### Selecting among crystals that contain indium by electronic permittivity

Which of 9 crystals that contain indium has an electronic permittivity of 3.96, within 0.08? To answer this, the electronic permittivity is calculated with r2SCAN+D3(BJ) in the unnamed code for one candidate after another. Structural relaxation was done in advance with r2SCAN, and these calculations start from the relaxed structures.

For each candidate, the band gap has been calculated before. These values are collected in the table below.

```
candidate       band gap (eV)
GaInTeS2 (Cc)            2.12
Al2GaInO6 (Cm)           3.21
YAl2InO6 (Cm)            3.37
ScInO3 (Cm)              3.07
InAlN2 (Cm)              1.62
ScAl2InO6 (Cm)           4.01
Al3InO6 (R-3)            4.56
LuTa2InO8 (P2)           4.20
NbIn2SbO8 (Cm)           2.57
```

The selection is guided by a trend seen in earlier results for crystals that contain indium: a larger band gap mostly comes with a lower electronic permittivity. A first calculation for ScAl2InO6 gives an electronic permittivity of 3.71. This is too low, so the next candidate has a smaller band gap: YAl2InO6, whose band gap is 3.37 eV. It gives 3.70. With YAl2InO6, the value moved away from the target despite the rule of thumb, so the band gap is not the whole story. The search carries on from here. Since the value is too low, the next choice is Al2GaInO6, with a smaller band gap of 3.21 eV. The result is 3.61. Against expectation, Al2GaInO6 lies further from the target. The band gap alone does not decide the outcome, so the search goes on. Since the value is too low, the next choice is NbIn2SbO8, with a smaller band gap of 2.57 eV. The result is 4.00. That value is close enough to 3.96, so this crystal is the one sought, found after four runs.